For NiCu3Pt2 (P-3m1), we searched for the biaxial strain in the (0001) plane yielding a density of 13.21 g/cm³ within 0.03 g/cm³, with each run calculated at the MACE-MPA-0 level in MACE. Runs can be carried out only at -2, -1, 0, +1 and +2 %, with no intermediate settings.

Starting at -1 %, we obtain 13.38 g/cm³. It is known that stretching a crystal usually lowers its density. As the value reached so far is too high, the search moves to the side this points to, where +1 % gives 13.07 g/cm³. A straight line through the last two runs reaches the target at about +0.1 %. The nearest available setting is 0 %, which gives 13.22 g/cm³. This value is within the tolerance, so the search ends after three runs.